### Locating a target ionisation energy among films that contain aluminium

The question here is which of 11 films that contain aluminium has an ionisation energy of 4.924 eV, within 0.070 eV. The ionisation energy is calculated with PBEsol in SIESTA 5.4.2, one candidate at a time. All structures were first relaxed with PBE and then used as they were.

The following table gives the band gap of the candidates, as found in earlier calculations.

| candidate | crystal structure | film | band gap (eV) |
|---|---|---|---|
| GaAlP2(11-20) | P3m1 | 7.8 Å | 1.73 |
| Sc2AlInN4(010) | C2/m | 7.9 Å | 0.63 |
| Al4C3(10-11) | R-3m | 5.8 Å | 1.66 |
| AlIn2Sb2As(11-20) | P3m1 | 4.5 Å | 1.39 |
| AlGa2Sb3(11-20) | P3m1 | 4.4 Å | 1.18 |
| Al3B2As3P2(11-20) | R3m | 3.7 Å | 1.57 |
| Ga3AlN4(11-20) | P3m1 | 8.0 Å | 1.83 |
| Lu2Sc4Al3N9(10-10) | – | 8 Å, Lu at the surface | 0.52 |
| AlGaAsN(11-20) | P3m1 | 7.2 Å | 0.50 |
| Al2GaIn2Sb5(100) | Imm2 | 9.1 Å | 0.91 |
| AlGaO3(11-20) | R-3 | 7.4 Å | 2.13 |

Earlier results help here. Among films that contain aluminium, those whose band gap is larger mostly have an ionisation energy that is higher, and this guides the choice.

Starting with Sc2AlInN4(010), we obtain 3.905 eV.

Being below the target, this points to a larger band gap, so we try AlGa2Sb3(11-20) at 1.18 eV. It yields 4.855 eV.

The result agrees with 4.924 eV within the tolerance, so this is the crystal that was sought.